Goal: which of 11 crystals that contain lead has a formation energy of -0.3366 eV/atom, within 0.0600 eV/atom? Formation energy calculated one candidate at a time, with PBEsol in VASP.

Mean atomic mass for all candidates, known beforehand:

| candidate | structure | mean atomic mass (u) |
|---|---|---|
| Cd2PbS3 | Imm2 | 88 |
| SiGePb2O8 | Pm | 54 |
| Cd3PbSe2S2 | I4/mmm | 96 |
| SrInPb | Pnma | 137 |
| Au4Pb2SbP3 | Cm | 142 |
| GePb2 | fluorite | 162 |
| Zn2PbSe3 | Immm | 96 |
| Zn4PbSe5 | I4/mmm | 86 |
| RuPbO4 | P-42_1m | 62 |
| Ge4SnPb | P2_1 | 103 |
| Ca2PbF6 | P-3m1 | 45 |

For crystals that contain lead, a higher mean atomic mass mostly goes with a higher formation energy. That is from earlier results. We use it to pick the next candidate. Started with Ca2PbF6. Got -3.4134 eV/atom. This is below the target, so a crystal with a higher mean atomic mass is next: GePb2, with 162 u. It gives 0.1406 eV/atom. Linear estimate for mean atomic mass: 146 u. Au4Pb2SbP3 is closest among those left, with 142 u. Value -0.0297 eV/atom. Linear estimate: mean atomic mass near 106 u. Nearest remaining candidate is Ge4SnPb, at 103 u. Got 0.1338 eV/atom. Ge4SnPb does not follow the rule. Other factors besides mean atomic mass matter. Going on. Over target, so lower mean atomic mass next. Candidate Zn4PbSe5, mean atomic mass 86 u. Result: -0.3474 eV/atom. So this crystal meets the target of -0.3366 eV/atom. Search finished after five runs.